We searched among 12 crystals that contain lithium for one with a volume per atom of 14.12 Å³, within 0.60 Å³, calculating the volume per atom of one candidate at a time with PET-OMAD-S in UPET 0.3.1.

We already had the mean atomic mass for all candidates, as shown in the table.

| candidate | mean atomic mass (u) |
|---|---|
| KLiI2 (P4/mmm) | 74.96 |
| LiYZnP2 (Pmmm) | 44.63 |
| Li8SiGeO8 (Amm2) | 15.79 |
| Li6InAuS4 (R-3) | 40.14 |
| CaLi10Cd (P6/mmm) | 18.49 |
| LiMgPdSn (F-43m) | 64.09 |
| LiH (rock salt) | 3.97 |
| LiInSe (P4/mmm) | 66.91 |
| Li2TaSbN4 (C2/m) | 46.58 |
| LiLaCdAs2 (Pmmm) | 81.62 |
| LiO (P-6m2) | 11.47 |
| LiZn2Ru (Heusler) | 59.69 |

Among crystals that contain lithium, earlier results showed that the volume per atom was mostly larger where the mean atomic mass was higher. The search followed this trend. A first run was made for Li2TaSbN4, giving 10.71 Å³. The value lay below the target, so the search moved to a higher mean atomic mass. For LiZn2Ru, with 59.69 u, the calculation gave 13.00 Å³. According to a straight line through the two latest points, the target corresponded to a mean atomic mass near 66.10 u. We chose LiInSe, whose mean atomic mass of 66.91 u came closest, and obtained 24.40 Å³. Drawing a straight line through the last two results, we estimated that the target lay at a mean atomic mass of about 60.40 u. The closest remaining candidate was LiMgPdSn (64.09 u), which gave 16.58 Å³. The search was closed after four runs. Based on what had been computed and on the rule that steered the choice of candidates, a mean atomic mass between 59.69 u and 64.09 u was expected for the wanted crystal. No untried candidate fell between those bounds. The result nearest to the goal was 13.00 Å³, obtained for LiZn2Ru.